Searching among films that contain zirconium for a target minimum direct gap

We search 10 films that contain zirconium for one with a minimum direct gap of 4.080 eV to within 0.100 eV. Candidates are calculated one after another using LDA in VASP. The table below lists the mean nearest-neighbour distance of the candidates, as obtained in earlier calculations.

| candidate | crystal structure | film | mean nearest-neighbour distance (Å) |
|---|---|---|---|
| ZrSnS4(110) | Imma | 7.6 Å | 2.433 |
| CaZrO3(11-20) | P3m1 | 5.3 Å | 2.042 |
| Zr2TeSO2(100) | P2_1 | 11.6 Å | 2.240 |
| ZrHfO4(110) | I4_1/a | 5.3 Å | 2.048 |
| Zr2Hf3O10(100) | – | 9 Å, Zr at the surface | 2.044 |
| ZrHfNi2Sn2(11-20) | R3m | 4.2 Å | 2.438 |
| ZrSiO4(110) | I4_1/amd | 4.6 Å | 1.722 |
| Li2ZrMoO6(11-20) | R-3 | 5.1 Å | 1.807 |
| ZrTiO4(100) | I-4m2 | 5.8 Å | 1.884 |
| Zr2HfS6(11-20) | P-3m1 | 7.0 Å | 2.447 |

Earlier results for films that contain zirconium show a tendency for the minimum direct gap to be smaller when the mean nearest-neighbour distance is larger. This is used to guide the selection. A first calculation for Zr2HfS6(11-20) yields 0.827 eV. Because this is too low, the search moves to Li2ZrMoO6(11-20), a crystal with a smaller mean nearest-neighbour distance of 1.807 Å. Its result is 3.452 eV. Since the result is too low, the next candidate should have a smaller mean nearest-neighbour distance. We choose ZrSiO4(110), with 1.722 Å, and obtain 4.013 eV. The search thus ends with this crystal, which meets the target within the tolerance.